At what volume per atom does the pressure of C (bcc) come to 8.9 GPa, within a tolerance of 1.0 GPa? This is settled by calculations at the PBEsol level in VASP 6.6.1. Calculations are, however, available only at 6.182, 6.258, 6.428, 6.44, 6.698, 6.955 and 7.213 Å³, so the answer must be drawn from these settings alone.

A first calculation at 6.955 Å³ produces −14.1 GPa.

Because a smaller volume means a higher pressure, a value that is too low indicates which side of the range to explore. The next run, at 6.44 Å³, yields −0.2 GPa.

A linear estimate from the last two points places the target near 6.103 Å³, so the next run is at 6.182 Å³, the closest setting available. It gives 9.3 GPa.

As this is within the tolerance of the target, the search is complete, having required three runs in all.